The aim is to find, among 9 crystals of space group Pm, one with a Debye temperature of 283 K, within 20 K. Candidates are calculated one after the other with PBE in VASP 6.6.1.

Earlier calculations give the volume per atom of each candidate:

| candidate | volume per atom (Å³) |
|---|---|
| Al2AsP | 22.1 |
| Cs3KAg2Sb2 | 41.9 |
| AlIn3As3P | 27.1 |
| YGaH2O4 | 10.0 |
| AlInB2N4 | 10.5 |
| Al2In2SbAs2P | 27.1 |
| Si7SnC8 | 11.2 |
| ScAl2GaN4 | 11.9 |
| Si3Ge2SnN8 | 12.2 |

For crystals of space group Pm, earlier results link a larger volume per atom to a lower Debye temperature in most cases. Candidates are chosen with this in mind.

The search starts with Si7SnC8, which gives 958 K. Since the value is above the target, the search moves to a larger volume per atom. Cs3KAg2Sb2, at 41.9 Å³, yields 107 K. The result falls short of the target. Next comes AlIn3As3P, whose volume per atom is smaller at 27.1 Å³. Result: 275 K. The search ends with this crystal.